At what biaxial strain in the (0001) plane does the mean nearest-neighbour distance of AlBN2 (P3m1) come to 1.641 Å (within 0.001 Å)? To find out, we ran PBEsol calculations in VASP 6.6.1. Only a fixed set of settings is available for runs, namely -2.4, -1.6, -0.8 and 0 %.

The first run, at -1.6 %, gives 1.632 Å. Running -0.8 % next gives 1.637 Å. The choice of side comes from the fact that stretching a crystal usually moves its atoms apart, and the value before it was too low.

A straight line through the last two runs reaches the target at about -0.16 %. The nearest available setting is 0 %, which gives 1.641 Å. The target of 1.641 Å is met within the tolerance, and the search ends here.